## Which of the crystals that contain chromium has the wanted longitudinal speed of sound

Goal: find, among 17 crystals that contain chromium, a crystal whose longitudinal speed of sound is 6.26 km/s within 0.10 km/s. Calculations use PET-OMat-S in UPET, one candidate at a time.

Mean nearest-neighbour distances for each candidate, from earlier calculations:

```
candidate     structure  mean nearest-neighbour distance (Å)
CrFe3             P-6m2                                2.429
TaCrN2             Pmm2                                2.131
NbCr2Al2MoC2       P3m1                                2.201
MnCrFe8Si2B4       I4/m                                2.112
TiCrN2            Fd-3m                                2.081
Cr5Fe              Cmmm                                2.450
NaNbCrS4           P2/m                                2.488
Cr4AlGa          P4/nmm                                2.475
CrAlFe2         Heusler                                2.451
ZrCr3CN3           P3m1                                2.064
HfCrN2            P-3m1                                2.174
MgCrN2         P6_3/mmc                                2.030
CrAlCdS4           Imma                                2.444
Ti4Cr2CN          P-3m1                                2.258
CrCoPt2O4           P-1                                1.957
HfCrSiC             R3m                                2.213
TaCr2CN2           P3m1                                2.077
```

For crystals that contain chromium, past results show a larger mean nearest-neighbour distance usually together with a lower longitudinal speed of sound. Candidates are picked accordingly.

1. Starting with MnCrFe8Si2B4, the result is 7.08 km/s.
2. Too high. Next is HfCrSiC, which has a larger mean nearest-neighbour distance (2.213 Å), giving 5.20 km/s.
3. The two most recent results, joined by a straight line, point to a mean nearest-neighbour distance of roughly 2.156 Å. HfCrN2, with 2.174 Å, is the nearest remaining candidate, and its calculation gave 6.21 km/s.

Close enough to 6.26 km/s. This crystal is the one, found after three runs.